### Finding the isotropic strain at which Mg2Ge (antifluorite) reaches the wanted pressure

We look for the isotropic strain at which Mg2Ge (antifluorite) has a pressure of −3.10 GPa, within 0.20 GPa. All runs use PBE in the unnamed code. Only the settings -3, -2.5, -2, -1.5, -1, -0.5, +0.5, +1, +1.5, +2.5 and +3 % are available for runs.

The first run, at −3 %, gives 5.48 GPa. The value so far is too high. Since compressing the lattice raises the pressure, the next run used −1.5 %, which gave 2.47 GPa. The last two runs, joined by a straight line, point to about +1.28 %. The nearest setting available is +1.5 %, which gives −2.02 GPa. A linear estimate from the last two runs puts the target near +2.22 %. We run at +2.5 %, the closest available setting, and get −3.15 GPa. This is within tolerance of the target, so the search ends.